For Zn2BrN (single layer), the aim is to find the biaxial strain in its plane at which the mean nearest-neighbour distance comes to 2.105 Å within 0.001 Å. Calculations with PET-OMat-S, carried out in UPET, settle the matter. It should be kept in mind that the available settings are restricted to -2, -1, 0, +1 and +2 %, and no calculation can be performed between or beyond them.

Starting at +2 %, one obtains 2.119 Å.

It is known that stretching a crystal usually moves its atoms apart. With the current value too high, this fixes the side on which the search must continue, and the run with +1 % returned 2.112 Å.

On a linear estimate based on the last two runs the target lies at roughly 0.0 %. Of the settings available, 0 % comes closest, and there the result is 2.105 Å.

That meets the target. The setting sought is 0 %, with a result of 2.105 Å, found in three runs.